We ask at which pressure the density of K4Cd2CS2 (P4/mmm) reaches 3.31 g/cm³, within 0.01 g/cm³. We answer this with PBE calculations in the unnamed code. Calculations are available only at 0, 0.5, 1, 1.5 and 2 GPa.

We begin with 0 GPa, which gives 3.02 g/cm³. The current result is too low. It is known that pressure raises the density. This points to 1 GPa, which yields 3.17 g/cm³. A linear estimate places the target near 1.93 GPa. The closest available setting is 2 GPa. The run gives 3.31 g/cm³. With this result inside the tolerance, the search stops.

The runs described above are collected below in the order performed.

| pressure (GPa) | density (g/cm³) |
|---|---|
| 0 | 3.02 |
| 1 | 3.17 |
| 2 | 3.31 |